Adjusting strain along [1-100] under uniaxial stress to reach a specified mean nearest-neighbour distance in TiTaC2 (R-3m)

At which strain along [1-100] under uniaxial stress does the mean nearest-neighbour distance of TiTaC2 (R-3m) reach 2.1813 Å, within 0.0001 Å? Calculations with PBEsol in VASP are used to find it. No settings other than -0.8, 0, +0.8 and +1.6 % can be run.

At -0.8 %, the result is 2.1726 Å. Stretching a crystal usually moves its atoms apart. With the value too low, +0.8 % is the next setting, and it yields 2.1817 Å.

Next is 0 %, between -0.8 % and +0.8 %, whose results enclose the target. It gives 2.1814 Å. That meets the target of 2.1813 Å. Search complete.

The following table gives all runs in the order in which they were carried out.

```json
[
  {"strain (%)": -0.8, "mean nearest-neighbour distance (Å)": 2.1726},
  {"strain (%)": 0.8, "mean nearest-neighbour distance (Å)": 2.1817},
  {"strain (%)": 0, "mean nearest-neighbour distance (Å)": 2.1814}
]
```